This search finds the share of Sn replaced by Si that gives ZnSnP2 (I-42d) a mean nearest-neighbour distance of 2.291 Å, within 0.005 Å. Each run is an r2SCAN calculation in VASP. No setting other than 0, 25, 50, 75 and 100 % can be run.

The first run, at 0 %, gives 2.414 Å. The opening run, at an extreme setting, gave too high a value. That leaves settings on a single side. Next is 50 %, with a result of 2.320 Å. Drawing a straight line through the last two points puts the target near 65 %. At 75 %, the nearest available setting, the value is 2.292 Å. This is within the tolerance, so the search ends.